Among 14 films with (100) faces, we look for one with an ionisation energy of 7.1 eV, to within 0.2 eV. Calculations use HSE06@PBE in GPAW 26.7.0, one candidate per run. The crystal structures had been relaxed with PBE before these calculations.

The candidates and their band gap, as found in earlier calculations, are these:

| candidate | crystal structure | film | band gap (eV) |
|---|---|---|---|
| ZrGeO4(100) | Cmmm | 6.6 Å | 3.238 |
| ZnSnO3(100) | C2/m | 10.4 Å | 3.263 |
| AlGa2As2P(100) | Imm2 | 4.0 Å | 2.573 |
| Li3AgBrCl3(100) | I4mm | 10.3 Å | 4.180 |
| BaClF(100) | P4/nmm | 6.6 Å | 5.985 |
| LiBeAs(100) | P4/nmm | 7.5 Å | 1.936 |
| HgWTeO6(100) | P-42_1m | 5.3 Å | 4.397 |
| HfGeO4(100) | I-4m2 | 3.9 Å | 4.752 |
| LiP5(100) | Pna2_1 | 15.7 Å | 1.438 |
| Si4Ge(100) | C2/m | 5.6 Å, H-capped | 2.600 |
| Si3Ge2(100) | C2/m | 17.1 Å, H-capped | 1.454 |
| ZnSO4(100) | I-4 | 10.0 Å | 6.160 |
| Si2Ge3Sn(100) | I-4m2 | 4.1 Å, H-capped | 2.089 |
| YAlGaN3(100) | P2_1 | 15.3 Å | 3.046 |

Among films with (100) faces, a larger band gap has mostly gone with a higher ionisation energy in earlier results, and this guides which candidate we try. First up is LiBeAs(100), which gives 4.5 eV. Because the result is too low, Li3AgBrCl3(100) is calculated next. Its band gap of 4.180 eV is larger, and it yields 7.0 eV. This crystal meets the target, and the search ends after two runs.